### Matching a required band gap within crystals of space group Pnma that contain selenium

This entry searches 12 crystals of space group Pnma that contain selenium for a band gap of 0.90 eV within 0.07 eV, calculating one candidate at a time by r2SCAN in the unnamed plane-wave code. From earlier calculations, the candidates have the volumes per atom shown here.

| candidate | volume per atom (Å³) |
|---|---|
| TlAgSe | 24.766 |
| CuPSe | 19.342 |
| LaScSe3 | 25.954 |
| BaZrSe3 | 27.916 |
| LaYSe3 | 28.564 |
| TiSe | 17.520 |
| Bi2Se3 | 29.727 |
| ThSe2 | 25.798 |
| Sc2Se3 | 21.247 |
| AgSbSe | 29.528 |
| SnSeO5 | 16.331 |
| In2Se3 | 31.913 |

For crystals of space group Pnma that contain selenium, earlier results show that a larger band gap mostly comes with a larger volume per atom. This guides my choice among the candidates. A first calculation, for TiSe, gives a band gap of 0.00 eV. The result stays under the target, so the next candidate should have a larger volume per atom. For ThSe2, with 25.798 Å³, I get 1.03 eV. A linear estimate from the last two results places the target near a volume per atom of 24.753 Å³. The closest remaining candidate is TlAgSe (24.766 Å³). It gives 0.91 eV. The search is complete after three runs, since this is the crystal sought.